Among 12 crystals of space group C2 that contain carbon, we seek one with a minimum direct gap of 1.97 eV ± 0.10 eV, computing candidates in turn with PBE using GPAW. Each candidate's mean atomic mass is available beforehand:

```
candidate    mean atomic mass (u)
Cu4SiCO6                       33
SiGe7Sn2C10                    45
Si11C                          27
NaLiC2                         13
Ge3Pb2C5                       69
Si3Pb2C5                       56
Si3CO8                         19
GeTe4C                         99
TiSi2CO8                       20
Na4ZrCO6                       24
Ge2CO6                         28
GeCO4                          25
```

For crystals of space group C2 that contain carbon, earlier results link a higher mean atomic mass mostly to a smaller minimum direct gap. This guides the selection.

The first candidate, TiSi2CO8, gives 4.02 eV. Since the value lies above the target, we turn to Si3Pb2C5, whose mean atomic mass is higher at 56 u. It gives 2.01 eV. This is the crystal sought, found after two runs.